Searching selenium-doped crystals for a wanted change in volume per atom

Goal: a change in volume per atom of 0.727 %, within 0.100 %, among 11 selenium-doped crystals. Method: MACE-MPA-0+D3(BJ) in MACE 0.3.16, applied to one candidate after another.

Earlier calculations give the distance to the site's neighbours of each candidate. The table lists these values.

| candidate | crystal structure | defect | mean distance to neighbours (Å) |
|---|---|---|---|
| Na3InP2O8 | C2/m | Se-doped, cell of 42 atoms | 2.18 |
| Rb2IBr | P4/mmm | Se-doped, cell of 32 atoms | 3.35 |
| CdI2 | P6_3mc | Se-doped, cell of 24 atoms | 2.70 |
| Ga4SbAsP2 | P3m1 | Se-doped, cell of 32 atoms | 2.56 |
| BiSI | Pnma | Se-doped, cell of 24 atoms | 2.86 |
| Ga4Sb2AsP | Pm | Se-doped, cell of 32 atoms | 2.59 |
| GaIn5As2N4 | P31m | Se-doped, cell of 36 atoms | 2.63 |
| B3SbAs2 | P3m1 | Se-doped, cell of 24 atoms | 2.19 |
| Al4C3 | R-3m | Se-doped, cell of 49 atoms | 1.85 |
| ZrCl4 | P2/c | Se-doped, cell of 30 atoms | 2.41 |
| BiTeI | P6_3mc | Se-doped, cell of 24 atoms | 2.94 |

Earlier results for selenium-doped crystals show a trend. Those with a larger distance to the site's neighbours mostly have a smaller change in volume per atom. We use this to guide the choice.

We calculate Se-doped GaIn5As2N4 first. Its change in volume per atom is 0.328 %. The last result is too low. So the next candidate has a smaller distance to the site's neighbours: Se-doped Ga4SbAsP2, at 2.56 Å. It gives -1.177 %. Se-doped Ga4SbAsP2 did not behave as the rule of thumb predicts. Its result is further from the target. The distance to the site's neighbours is only part of the picture. We are below the target. We pick a crystal with a smaller distance to the site's neighbours. That is Se-doped Na3InP2O8, with 2.18 Å, and it gives 4.060 %. Linear estimate from the last two results: distance to the site's neighbours about 2.42 Å. Closest remaining candidate Se-doped ZrCl4 (2.41 Å) gives 0.700 %. That crystal meets the target of 0.727 %. The search ends after four runs.